We search 9 crystals of space group P4_2/mmc for a density of 2.899 g/cm³, within 0.100 g/cm³. Each candidate needs its own calculation. These use PBE in the unnamed plane-wave code.

The table below lists the candidates with their known mean atomic mass.

| candidate | mean atomic mass (u) |
|---|---|
| Si | 28.09 |
| Al2O | 23.32 |
| P2C | 24.65 |
| Se | 78.97 |
| ZrH | 46.12 |
| Si2Se | 45.05 |
| P | 30.97 |
| As | 74.92 |
| PtS2 | 86.40 |

The choice is guided by earlier results for crystals of space group P4_2/mmc. In those, the mean atomic mass and the density mostly increase together. A higher mean atomic mass therefore points to a higher density.

The first candidate is Al2O. Its density comes out as 2.150 g/cm³. This is too low. So we pick a crystal with a higher mean atomic mass: Si, with 28.09 u. It gives 2.191 g/cm³. The last result is too low. We therefore try ZrH, whose mean atomic mass of 46.12 u is higher. This gives 5.850 g/cm³. By a straight line through the last two results, we need a mean atomic mass of about 31.58 u. P has 30.97 u, the nearest value left. Its result is 2.898 g/cm³. P gives 2.898 g/cm³, which is within the tolerance. The search is complete after four runs.